**Finding a target maximum zone-centre phonon frequency without LO shift among crystals that contain potassium**

The task is to find, among 9 crystals that contain potassium, a crystal whose maximum zone-centre phonon frequency without LO shift is 1454.8 cm⁻¹ within 20.0 cm⁻¹. I run r2SCAN in VASP for one candidate after another.

Before starting, I list the volume per atom of the candidates, which earlier calculations have already provided.

| candidate | structure | volume per atom (Å³) |
|---|---|---|
| KIrS2 | P-3m1 | 20.4 |
| KCrO2 | R-3m | 12.1 |
| KCl | rock salt | 31.1 |
| KCdP | P4/nmm | 25.8 |
| K2O | antifluorite | 21.6 |
| KAs4IO6 | P6/mmm | 18.8 |
| KMgAs | P4/nmm | 26.7 |
| KAlC2O6 | R-3 | 11.4 |
| K2PdAs2 | Cmcm | 28.3 |

In earlier results for crystals that contain potassium, the volume per atom and the maximum zone-centre phonon frequency without LO shift mostly move in opposite directions: a larger volume per atom usually means a lower maximum zone-centre phonon frequency without LO shift. I let this guide the search.

1. I start with KAs4IO6. The calculation gives 794.9 cm⁻¹.
2. I need a higher value, so I go to a crystal with a smaller volume per atom. For KAlC2O6, with 11.4 Å³, I get 1455.4 cm⁻¹.

This is the crystal I was after, which ends the search.